Which of the crystals of space group Pmmm that contain oxygen has the wanted maximum atomic spin moment: work so far

We are looking for a crystal among 8 crystals of space group Pmmm that contain oxygen whose maximum atomic spin moment is 2.0 μB, to within 0.1 μB. Each candidate is calculated with PBEsol in Quantum ESPRESSO 7.5, one after the other.

For each candidate, the volume per atom is known from previous calculations, as listed below.

```
candidate,volume per atom (Å³)
HfTi2WO8,11.11
NbV3O8,10.23
SrCaCo2O5,11.52
Ti2NbVO8,10.58
SrCaTiMnO6,11.02
CdFeTeO,18.03
TiNbV2O8,10.39
SrCaZrMnO6,12.16
```

A useful guide comes from earlier results for crystals of space group Pmmm that contain oxygen: where the volume per atom is larger, the maximum atomic spin moment is mostly larger as well.

Our first calculation was for HfTi2WO8. Its maximum atomic spin moment is 0.3 μB.

The target lies higher, so we went to a crystal with a larger volume per atom: CdFeTeO, at 18.03 Å³, which gives 2.9 μB.

Since the value is too high, we picked SrCaZrMnO6, which has a smaller volume per atom of 12.16 Å³. The result is 2.4 μB.

The target lies lower, so we went to a crystal with a smaller volume per atom: SrCaCo2O5, at 11.52 Å³, which gives 2.0 μB.

With this value inside the tolerance, the search is complete and this crystal is the answer.